Finding the pressure that gives WMoS2O2 (P-6m2) the wanted volume per atom

I looked for the pressure at which WMoS2O2 (P-6m2) has a volume per atom of 13.6 Å³, within 0.1 Å³. The runs used PBE+D3(BJ) in VASP. We can only run it at 0, 2, 4 and 6 GPa.

I started at 6 GPa. That gave 13.3 Å³. The value is too low. From physics, pressure lowers the volume per atom. So the next run uses 4 GPa. The result is 13.6 Å³. This lies within the tolerance of the target. The search took two runs.